Matching a wanted band gap within a set of crystals that contain zinc

We search 8 crystals that contain zinc for a band gap of 2.1 eV, within 0.2 eV, running HSE06@PBE in GPAW for one candidate at a time. Before these calculations, the structures were relaxed with PBEsol. The table below gives the known mean atomic mass of every candidate.

```json
[
  {"candidate": "CaHf2ZnO4F4 (Cm)", "mean atomic mass (u)": 50.20},
  {"candidate": "MgZnSi2N4 (P2_1)", "mean atomic mass (u)": 25.24},
  {"candidate": "ZnCl2 (Pna2_1)", "mean atomic mass (u)": 45.43},
  {"candidate": "Zn4SeS3 (P3m1)", "mean atomic mass (u)": 54.58},
  {"candidate": "ZnCd5Te6 (R3)", "mean atomic mass (u)": 116.09},
  {"candidate": "ZnSb2O6 (P4_2/mnm)", "mean atomic mass (u)": 44.99},
  {"candidate": "Mg2ZnO3 (Pmmm)", "mean atomic mass (u)": 27.00},
  {"candidate": "CaZnTeSe (R3m)", "mean atomic mass (u)": 78.01}
]
```

Earlier results for crystals that contain zinc show that those with a higher mean atomic mass mostly have a smaller band gap. We use this to guide the choice.

We start with Mg2ZnO3. Its band gap comes out as 4.3 eV.

That result is too high, so a crystal with a higher mean atomic mass comes next: Zn4SeS3, whose mean atomic mass is 54.58 u. It gives 2.7 eV.

The value is above the target. A higher mean atomic mass is therefore sought, and CaZnTeSe (78.01 u) is calculated next, giving 1.4 eV.

The search ends here without a match. Going by the results so far and the rule that guided the search, the crystal we want should have a mean atomic mass between 54.58 u and 78.01 u, but none of the untried candidates falls in that range. The closest result came from Zn4SeS3, at 2.7 eV.